**Reaching a chosen lattice parameter c in LiSbS2 (Pmmm) by adjusting the pressure**

Using SIESTA at the LDA level, we search for the pressure that brings the lattice parameter c of LiSbS2 (Pmmm) to 6.8711 Å within 0.0060 Å. The accessible settings are limited to 0, 2, 4 and 8 GPa.

We start at 0 GPa and obtain 6.9971 Å. At this stage the result is too high. It is known that pressure usually shortens the lattice parameters. The search therefore moves to 2 GPa, which yields 6.9712 Å.

A straight line through the last two runs reaches the target near 9.7 GPa. The nearest available setting, 8 GPa, gives 6.8747 Å. The result agrees with the target of 6.8711 Å within the tolerance, and the search is complete.